We want the strain along [001] under uniaxial stress at which Al3Co2Ag2 (Cm) has a mean nearest-neighbour distance of 2.4852 Å, with a tolerance of 0.0005 Å. Each run is a PET-OMat-S calculation in UPET 0.3.1. Only the following settings can be used in a run: -2, -1, 0, +1 and +2 %.

We start at -1 %. The result is 2.4830 Å. The next run uses +1 % and gives 2.4886 Å. This choice follows from two facts: the value so far is too low, and stretching a crystal usually moves its atoms apart. The linear estimate from the last two runs is about -0.2 %. At 0 %, the nearest available setting, the result is 2.4854 Å. The value is close enough to the target of 2.4852 Å, so no further run is needed.